Screening crystals that contain platinum for a specified minimum direct gap

Out of 11 crystals that contain platinum, I looked for one with a minimum direct gap of 1.554 eV, within 0.050 eV. Each candidate was calculated in turn using WC in FLEUR MaX-R8.1. All structures had first been relaxed with PBEsol, and these relaxed structures were then used for the calculations. Below is a table of the candidates with their mean atomic mass, which is already known.

```json
[
  {"candidate": "Rb2Pt3S4", "structure": "Fmmm", "mean atomic mass (u)": 98.27},
  {"candidate": "Na2PtH4", "structure": "I4/mmm", "mean atomic mass (u)": 35.01},
  {"candidate": "Ti2Pt2SiGe", "structure": "P-4m2", "mean atomic mass (u)": 97.77},
  {"candidate": "K2PtCl6", "structure": "Fm-3m", "mean atomic mass (u)": 54.00},
  {"candidate": "Cs2PtCl6", "structure": "Fm-3m", "mean atomic mass (u)": 74.84},
  {"candidate": "Rb2PtCl6", "structure": "Fm-3m", "mean atomic mass (u)": 64.30},
  {"candidate": "Ti4PdPt3Sn4", "structure": "P-43m", "mean atomic mass (u)": 113.16},
  {"candidate": "Rb2PtH4", "structure": "I4/mmm", "mean atomic mass (u)": 52.86},
  {"candidate": "Li2PtH4", "structure": "I4/mmm", "mean atomic mass (u)": 30.43},
  {"candidate": "Na2PtCl6", "structure": "Fm-3m", "mean atomic mass (u)": 50.42},
  {"candidate": "PtO2", "structure": "Pnnm", "mean atomic mass (u)": 75.69}
]
```

Among crystals that contain platinum, previous results show that the minimum direct gap is mostly smaller where the mean atomic mass is higher, so the choice was guided by the mean atomic mass.

The search started with PtO2, giving a minimum direct gap of 0.906 eV.

The result falls short of the target, so Na2PtCl6 was chosen for its lower mean atomic mass (50.42 u). It gives 1.564 eV.

This is close enough to 1.554 eV to meet the tolerance, so this crystal is the one that was wanted.